The aim is to identify, among 14 crystals of space group P3m1, a crystal whose volume per atom is 26.95 Å³ within 0.60 Å³. Candidates are calculated sequentially with revTPSS, using VASP 6.6.1.

For each candidate, the mean atomic mass is known in advance. The values are as follows.

```
candidate  mean atomic mass (u)
CsLiSO                     47.0
Ga2AsP                     61.3
Mg4SiSnO8                  26.6
SiGe7                      67.1
GeSnSeS                    75.6
GaIn2As3                   87.4
In2CS                      68.4
B2SbN                      39.3
GaInP2                     61.6
In3AsP2                    80.2
Si5Ge                      35.5
InAlSb2                    96.3
ZrTaC                      94.7
ZrTiVN3                    38.7
```

For crystals of space group P3m1, earlier results indicate that the volume per atom is mostly larger where the mean atomic mass is higher. This trend is used to select the next candidate.

The search begins with Mg4SiSnO8, which gives 11.41 Å³. The result is too low. The next candidate therefore has a higher mean atomic mass: In3AsP2, at 80.2 u, which gives 26.76 Å³. The calculation for In3AsP2 yields 26.76 Å³ and thereby meets the target, after two runs.